**Which pressure gives ReSnSe4 (P-3m1) the change in volume per atom we want**

Take ReSnSe4 (P-3m1). Which pressure gives it a change in volume per atom of -4.477 %, to within 0.200 %? We'll find out by running rev-vdW-DF2 in VASP. We can't pick any setting we like. We can run at 0.5, 1, 1.5 and 2 GPa, and only there.

First run: 1 GPa. Result: -2.461 %. The value is too high. To see which way it moves, we need a second run. At 2 GPa it's -4.443 %. That is within the tolerance. We stop here.